Finding the pressure that gives Fe5Co2Ni2Pd (P4/mmm) the wanted density

We want the pressure at which Fe5Co2Ni2Pd (P4/mmm) has a density of 8.80 g/cm³, within 0.01 g/cm³. The calculations for this are done with PBE in GPAW. For this question, the runs are limited to 0, 2, 4 and 6 GPa. Other settings cannot be computed here.

At 0 GPa, the first calculation gives 8.54 g/cm³. Our result is too low, so we need to move the setting. We know that pressure raises the density. That points us to 4 GPa, which gives 8.72 g/cm³. Following a straight line through the last two runs, the target should be at about 5.8 GPa. So we try 6 GPa, the nearest available setting, and get 8.80 g/cm³. This falls within the tolerance, so the search is finished.

The runs described so far are gathered in the table below, from first to last.

| pressure (GPa) | density (g/cm³) |
|---|---|
| 0 | 8.54 |
| 4 | 8.72 |
| 6 | 8.80 |